At which share of Ag replaced by Na does the density of TaAg2SbO6 (R-3) come to 6.2 g/cm³, within 0.1 g/cm³? Runs with PBE in VASP 6.6.1 were made to find out. Runs were possible only at the following settings: 0, 25, 50, 75 and 100 %.

The run at 25 % came first and gave 7.7 g/cm³. Too high so far. One run alone could not show the direction, and a second was made at 50 %, with 7.2 g/cm³. A straight line through the last two runs reached the target at about 100 %. The nearest setting available, 100 %, gave 6.1 g/cm³. With this the target was reached within the tolerance. The search took three runs in total.

Each run described above appears below, in the order in which it was made.

```
share replaced (%),density (g/cm³)
25,7.7
50,7.2
100,6.1
```